On the biaxial strain in its plane required for a given mean nearest-neighbour distance of Bi3Sb3Te6SeS2 (single layer)

For Bi3Sb3Te6SeS2 (single layer), the biaxial strain in its plane is sought at which the mean nearest-neighbour distance equals 2.9167 Å within a tolerance of 0.0010 Å. The calculations are done with LDA in VASP. Only the settings -1.6, -0.8, 0, +0.8 and +1.6 % are available for the runs.

A first run is made at +0.8 %. It gives 2.9106 Å.

The result so far is too low, and since stretching a crystal usually moves its atoms apart, the setting +1.6 % is the appropriate next step. It gives 2.9169 Å.

The target is thus met within the tolerance, and the search concludes after two runs.

By interpolation between the runs, a value of exactly 2.9167 Å corresponds to about +1.575 %.